We look for the strain along [110] under uniaxial stress that brings the volume per atom of ZnSe (zinc blende) to 22.62 Å³, to within 0.02 Å³, with PBEsol calculations run in VASP 6.6.1. Calculations are limited to the settings -2.4, -1.2, 0, +1.2 and +2.4 %.

The first run, at 0 %, gives 22.40 Å³.
The value so far is too low. Since stretching a crystal usually gives it more volume, the next setting is +2.4 %, which gives 22.61 Å³.
The result is close enough to 22.62 Å³, and the search ends here.